I looked for the biaxial strain in the (10-10) plane that brings the density of MgZnO2 (P-6m2) to 4.524 g/cm³, within 0.005 g/cm³, using PBEsol in VASP. For reference, the setup only allows runs at -2.25, -1.5, -0.75 and 0 %.

First run: -1.5 %, giving 4.567 g/cm³. The current value is too high, and stretching a crystal usually lowers its density. That makes 0 % the sensible next step. It gave 4.513 g/cm³. With the target bracketed by -1.5 % and 0 %, the next setting is -0.75 %, between them. That gives 4.540 g/cm³. The target of 4.524 g/cm³ falls between the results for -0.75 % and 0 %, two neighbouring settings, yet neither one is close enough. 0 % comes nearest at 4.513 g/cm³. Interpolating linearly between them puts the target at roughly -0.31 %.